Calculations with PBE in FLEUR were used to find at which biaxial strain in its plane the minimum direct gap of Ga2SeS (single layer) came to 2.478 eV, within 0.010 eV. The geometries used here came from an earlier relaxation with PBEsol. At no setting other than -2, -1, 0, +1 and +2 % was a run possible.

The first run, at 0 %, gave 2.397 eV. The value lay below the target. Since a single run gave no direction, a second was made at +2 %, giving 2.013 eV. Since the value had moved away from the target, -2 %, on the other side, was tried next and gave 2.477 eV. This met the tolerance, and the search stopped after three runs.